This work finds, by r2SCAN calculations with Quantum ESPRESSO, the strain along [110] under uniaxial stress for which the band gap of SiO2 (rutile) equals 5.76 eV to within 0.02 eV. All structures had previously been relaxed at the PBEsol level. Runs are available at 0, +1.5, +3 and +4.5 % and at no intermediate values.

We start at 0 % and obtain 6.06 eV. Here the first setting, taken from one end of the range, gave too high a result. Consequently, the search moves to +3 %, which gives 5.77 eV. Agreement with the target of 5.76 eV is within the tolerance, which concludes the search after two runs.